At which biaxial strain in the (001) plane does the mean nearest-neighbour distance of Hf2TiMoSi4 (Pm) come to 2.509 Å, within 0.003 Å? The following runs with SevenNet-l3i5 in SevenNet settle this. The workflow can run calculations only at -2, -1, 0, +1 and +2 %.

We start at 0 % and obtain 2.523 Å. The current value is too high. Since stretching a crystal usually moves its atoms apart, the next setting has to lie on the side that corrects this, which is -2 %. It gives 2.493 Å.

Drawing a straight line through the last two results, we expect the target near -0.9 %. We run the closest available setting, -1 %, and get 2.508 Å. Since this is close enough to 2.509 Å, within the tolerance, no further runs are needed. The search took three runs in total.